Which of 12 crystals of four elements has a bulk modulus of 28 GPa? A deviation of up to 5 GPa is accepted. The bulk modulus is computed with MACE-MPA-0+D3(BJ) in MACE 0.3.16, for one crystal after another. The following table lists the formation energy of each candidate. These values come from earlier calculations.

```
candidate,structure,formation energy (eV/atom)
Li2CdSiO4,C222_1,-2.3533
La2ScInO6,P2_1/c,-3.2826
MgCd2Te2Se,Cm,-0.5923
Ba3Zr2SnO9,P4/mmm,-3.1325
Zn5CdSe2S4,Cm,-0.7672
InCuSeS,Cc,-0.4756
GaInCu2O4,P-3m1,-1.3338
Li2HgSiTe4,I-42m,-0.3960
ScZn3InO6,R3m,-2.0245
Ba3HfTi2O9,P-3m1,-3.4131
Na3LiNb4O12,C2,-2.5637
NbReWS6,Cm,-0.8985
```

In earlier results for crystals of four elements, the formation energy and the bulk modulus mostly move in opposite directions. Candidates with a higher formation energy are therefore expected to have a lower bulk modulus. This guides the choice.

The first calculation is for Zn5CdSe2S4. The bulk modulus is 70 GPa.

The result lies above the target. The search moves to a higher formation energy. The next candidate is Li2HgSiTe4, with −0.3960 eV/atom. It yields 30 GPa.

This is the crystal the search was looking for. It was found after two runs.